This section identifies which of 14 crystals that contain cadmium has an effective electron mass of 0.23 mₑ, within 0.01 mₑ. We calculated candidates one by one with r2SCAN in GPAW 26.7.0. The table below lists the band gap of each candidate from earlier calculations.

| candidate | structure | band gap (eV) |
|---|---|---|
| Zn5Cd3S8 | P3m1 | 1.7 |
| ZnCd3Se4 | Pm | 1.1 |
| Ga2CdSe4 | I-4 | 1.9 |
| Mg2Cd3Hg3S8 | P222 | 1.4 |
| Sc2Al3InCd3O12 | Cm | 2.3 |
| Cd6TeSe5 | Cm | 0.8 |
| MgZn3Cd4Te5Se3 | Pm | 1.2 |
| Mg3Zn3Cd2S8 | Cmm2 | 2.7 |
| Zn3CdO4 | I-42m | 0.7 |
| ZnIn4CdS8 | F-43m | 1.7 |
| Li2CdGeTe4 | I-42m | 1.1 |
| MgZnCd2Se4 | Cm | 1.6 |
| Cd2HgSeS2 | Imm2 | 0.7 |
| Cd6SeS5 | Cm | 1.4 |

Earlier results for crystals that contain cadmium show that those with a larger band gap mostly have a larger effective electron mass. We used this to guide the choice.

The first calculation, for ZnCd3Se4, gives 0.10 mₑ.

The result falls short of the target. Ga2CdSe4, with its larger band gap of 1.9 eV, gives 0.17 mₑ.

A straight line through the last two results points to a band gap near 2.6 eV. The nearest candidate left is Mg3Zn3Cd2S8 (2.7 eV), and it gives 0.22 mₑ.

Its value matches 0.23 mₑ within the tolerance, so this crystal is the one we looked for.